Runs with PBEsol in GPAW 26.7.0 are used to determine the biaxial strain in the (001) plane at which CdAu10Sn (C2) has an in-plane stress of 2.233 GPa, within 0.200 GPa. The settings open to calculation are limited to -1.5, -0.75, +0.75 and +1.5 %.

The first run, at −1.5 %, gives −1.702 GPa. At this stage the result is too low. It is known that more stretching needs more tensile stress, so the search moved to −0.75 %, which gave −1.040 GPa.

This moved towards the target but fell short. A run further on, at +0.75 %, gives 1.077 GPa. A linear estimate from the last two runs puts the target at roughly +1.57 %. The closest setting available is +1.5 %, and it gives 2.152 GPa. As this is within the tolerance around the target, the search ends.

Each calculation mentioned above appears in the following table, ordered as it was run.

```
strain (%)  in-plane stress (GPa)
−1.5                       −1.702
−0.75                      −1.040
0.75                        1.077
1.5                         2.152
```